**How I found the biaxial strain in the (10-10) plane for a chosen volume per atom in GaPd3BiS2 (R-3m)**

Here the goal is a volume per atom of 19.68 Å³ for GaPd3BiS2 (R-3m), to within 0.05 Å³, by adjusting the biaxial strain in the (10-10) plane. I did the calculations with SevenNet-l3i5 in SevenNet 0.13.0. My runs are limited to -3, -1.5, 0, +1.5 and +3 %, with nothing in between.

At 0 % the first calculation gives 19.15 Å³. So far the value is too low. We know that stretching a crystal usually gives it more volume, so the next setting I tried was +3 %. It gave 19.66 Å³. That falls inside the tolerance, and the search took two runs in total.